**The strain along [001] under uniaxial stress that gives Sr2TaGaO6 (I4/m) a chosen birefringence**

Calculations with PBEsol, run in VASP, were used to find the strain along [001] under uniaxial stress that brings the birefringence of Sr2TaGaO6 (I4/m) to 0.0049, allowing a deviation of 0.0005. Calculations for this entry are available only at -3, -2, -1 and 0 %.

At 0 %, the starting point, the calculation yields 0.0145. Too high at the extreme setting, so the next run moves inward. At -1 % the result is 0.0115. A linear estimate from the last two results puts the target near -3.2 %, so the next run is at -3 %, the closest setting available, and gives 0.0049. The value is close enough to the target of 0.0049, which ends the search after three runs.

The following table gathers all of these runs in the order in which they were carried out.

| strain (%) | birefringence, extraordinary less ordinary index |
|---|---|
| 0 | 0.0145 |
| -1 | 0.0115 |
| -3 | 0.0049 |